The task is to find, among 10 crystals that contain antimony, a crystal with an estimated Vickers hardness of 4.4 GPa within 0.1 GPa. We use PET-OMAD-S in UPET and treat the candidates one by one. The table below lists the bulk modulus for every candidate, taken from earlier calculations.

```
candidate	structure	bulk modulus (GPa)
Al2GaIn2Sb4As	C2	48.8
Ga5InSb2As4	Pm	54.4
B3SbAs2	I-4m2	120.3
AlGa3Sb2As2	Cmm2	54.9
Al2Ga2Sb3As	Pm	52.3
AlGa3Sb4	P-4m2	48.2
AlGa3SbAs3	Cm	60.1
In5Sb2P3	Imm2	52.7
InBSbP	R3m	74.0
InB3Sb4	Pmm2	80.0
```

Earlier calculations on crystals that contain antimony reveal a trend: the crystals with a higher bulk modulus mostly show a higher estimated Vickers hardness as well. The search follows this trend. We begin with Al2GaIn2Sb4As, which gives 3.7 GPa. Since the result falls short of the target, the next candidate has a higher bulk modulus. We take Ga5InSb2As4 (54.4 GPa) and find 4.5 GPa. This is the crystal the search looks for, and the search ends after two runs.